Target: a lattice parameter c of 4.86 Å (tolerance 0.01 Å) for PtS2 (CdI2 type), to be reached by adjusting the share of S replaced by Sb. Method r2SCAN+rVV10+SOC, code unnamed. Calculations are limited to 0, 2.78, 5.56 and 8.33 %.

At 2.78 %, the result is 5.03 Å. This is above the target. One run does not show which way to go, so a second run is made at 0 %. It gives 5.15 Å. A linear estimate from the last two runs puts the target near 6.7 %. The next run is at 5.56 %, the closest setting available, and gives 4.96 Å. The last two results, joined by a straight line, reach the target at about 8.5 %. At 8.33 %, the nearest available setting, the result is 4.86 Å. This matches the target within tolerance. Four runs in total.